### A beginner's guide to choosing among films with (11-20) faces by electron affinity

Here we search 11 films with (11-20) faces for one with an electron affinity of 4.033 eV, with a tolerance of 0.070 eV. Each step is a PBEsol calculation in VASP for a single candidate. The structures used here were relaxed beforehand with PBE, another method.

The following table collects the band gap of each candidate from earlier calculations.

```
candidate	crystal structure	film	band gap (eV)
ScInN2(11-20)	R-3m	9.9 Å	0.375
Al2PN(11-20)	P3m1	15.7 Å	0.462
ZnTe(11-20)	wurtzite	4.4 Å	2.688
YAl2InN4(11-20)	P3m1	8.5 Å	1.296
AlIn4Sb3As2(11-20)	R3m	9.0 Å	0.745
Tl3ICl2(11-20)	P-6m2	9.2 Å	2.521
InAlSb2(11-20)	P3m1	6.8 Å	0.513
Al2In3P5(11-20)	R3m	8.2 Å	1.420
CaAl2SiPb(11-20)	P3m1	8.7 Å	0.190
Li3As(11-20)	P6/mmm	4.5 Å	1.080
Si6SnC(11-20)	R3m	3.8 Å	0.175
```

Earlier results tell us something helpful about films with (11-20) faces: those with a larger band gap mostly have a smaller electron affinity. We let this guide the search.

1. The first candidate is InAlSb2(11-20), and its electron affinity comes out as 4.481 eV.
2. The result is above the target. Following the rule of thumb, we move to a larger band gap and choose YAl2InN4(11-20) (1.296 eV), which gives 3.136 eV.
3. From a linear estimate through the last two points, the target lay near a band gap of 0.774 eV. The nearest candidate left was AlIn4Sb3As2(11-20), with 0.745 eV. Its result was 4.045 eV.

We are now close enough to the target of 4.033 eV, and this crystal is the one we wanted.